**Finding the biaxial strain in the (001) plane at which Al2AsPO8 (I-4) reaches a given minimum direct gap**

Question: which biaxial strain in the (001) plane gives Al2AsPO8 (I-4) a minimum direct gap of 6.596 eV, to within 0.005 eV? Runs with GPAW at the HSE06@PBE level settle it. The geometries come from an earlier PBEsol relaxation. The possible settings are -1.2, 0, +1.2 and +2.4 %, and no others.

First result: 6.638 eV, at +1.2 %. Since the value is too high and one run leaves the direction open, we test −1.2 % and get 6.705 eV. A linear estimate from the last two runs puts the target at about +2.7 %, so we run the closest setting, +2.4 %, and get 6.597 eV. This lies close enough to the target of 6.596 eV, and the search is complete after three runs.